# Si2GeSn (P3m1): adjusting pressure to reach a given lattice parameter a

The task in this entry is to find the pressure at which the lattice parameter a of Si2GeSn (P3m1) comes to 4.031 Å, with a tolerance of 0.004 Å. I use LDA+SOC in the unnamed plane-wave code. I can only run calculations at the following settings: 0, 1, 2 and 4 GPa.

The run at 1 GPa comes first and gives 4.012 Å. So far the result is too low. It is known that pressure usually shortens the lattice parameters. This points me to 0 GPa, and that run gives 4.032 Å. This meets the target of 4.031 Å within the tolerance, so no further run is needed.